Question: at which share of Ga replaced by Al does the lattice parameter b of Ga2InSe2S (single layer) reach 19.717 Å, within 0.004 Å? Calculations with r2SCAN in GPAW answer it. Runs are available only at 0, 25, 50, 75 and 100 %.

First run: 50 %, giving 19.746 Å. That is too high. One run does not show which way to go. A second run is made at 75 %. It gives 19.719 Å. This meets the target of 19.717 Å. No further runs.